For MgCdTe2 (P3m1), we look for the biaxial strain in the (0001) plane at which the in-plane stress equals 0.6 GPa to within 0.1 GPa. Each run uses PBE+D3(BJ) in GPAW. We can run the calculation at -1.6, -0.8, +0.8 and +1.6 %, but not at any other setting.

We start at -1.6 % and obtain -1.1 GPa. The value so far is too low. Since more stretching needs more tensile stress, the next run moves to +0.8 %. It gives 0.5 GPa. This is within the tolerance, so the search stops here.